## Worked problem: a target Debye temperature among crystals that contain strontium

Sought is a crystal among 9 crystals that contain strontium whose Debye temperature lies within 8.00 K of 188.31 K. Calculations use PET-OMAD-S in UPET, one candidate after another. Each candidate's mean atomic mass is listed here:

| candidate | structure | mean atomic mass (u) |
|---|---|---|
| SrAlSiH | P3m1 | 36 |
| Sr3Zn6Sb5As | P31m | 89 |
| SrHfPt2 | Amm2 | 164 |
| Ba3SrBr2N2 | Pm | 86 |
| Sr4Hf4Pb4BiAs | P1 | 156 |
| Sr6GaP5 | P6_3/mcm | 63 |
| SrH2 | fluorite | 30 |
| Sr3PbS4 | Pm-3m | 75 |
| SrSi2 | I4_1/amd | 48 |

For crystals that contain strontium, earlier results suggest that a higher mean atomic mass mostly comes with a lower Debye temperature. The candidates are picked with this in mind.

The search begins with Ba3SrBr2N2, which gives 217.60 K. The result lies above the target, so Sr4Hf4Pb4BiAs, whose mean atomic mass is higher at 156 u, is tried. It gives 168.63 K. To bring the value up, Sr3Zn6Sb5As is taken next, since its mean atomic mass is lower (89 u). The result is 188.84 K. That matches the target of 188.31 K, and the search stops after three runs.